## Search over pressure for a given elastic constant C13 of VB2 (P6/mmm)

The runs below seek the pressure at which VB2 (P6/mmm) has an elastic constant C13 of 159 GPa, within 3 GPa. All of them were carried out with PBEsol in Quantum ESPRESSO. Runs can be carried out at 0, 5, 10 and 15 GPa and at no other settings.

The first run, at 0 GPa, gives 135 GPa. The search began at one end of the settings, where the result turned out too low. Only one direction was left open after that, and the following run, at 10 GPa, gave 164 GPa.

The results at 0 GPa and 10 GPa bracket the target. The next calculation is therefore done at 5 GPa, in between, and yields 149 GPa. No setting met the tolerance. 5 GPa and 10 GPa are neighbouring settings whose results lie on either side of the target of 159 GPa, but neither comes close enough. The closer of the two is 10 GPa, with 164 GPa, and a straight line between the two results reaches the target at about 8.3 GPa.